# Searching among crystals of space group Pm that contain sulfur for a given minimum direct gap

The question was which of 9 crystals of space group Pm that contain sulfur would reach a minimum direct gap of 0.382 eV, to within 0.030 eV. To answer it, the minimum direct gap was calculated for one candidate after another with r2SCAN+D3(BJ), using VASP 6.6.1. The table below lists the mean nearest-neighbour distance of each candidate, taken from earlier calculations.

```
candidate	mean nearest-neighbour distance (Å)
Li2C2SN2O	1.4409
MoSeS	2.4415
GeSnSe2S2	2.5126
GeSnSe3S	2.5417
Al2Ga6Te3Se3S2	2.4526
ZrPtSe2S2	2.4760
HfPt3Se5S3	2.4598
Ga8Te3Se3S2	2.4498
Hf2TeSeS2	2.6102
```

Earlier results for crystals of space group Pm that contain sulfur showed that those with a larger mean nearest-neighbour distance mostly had a smaller minimum direct gap, and this was used to guide the choice of candidates.

The first candidate was Ga8Te3Se3S2, with a calculated minimum direct gap of 1.079 eV.

Because the result was too high, the search turned to a larger mean nearest-neighbour distance. Hf2TeSeS2, with a mean nearest-neighbour distance of 2.6102 Å, gave 0.401 eV.

This identified the crystal that had been sought, so no more candidates were checked.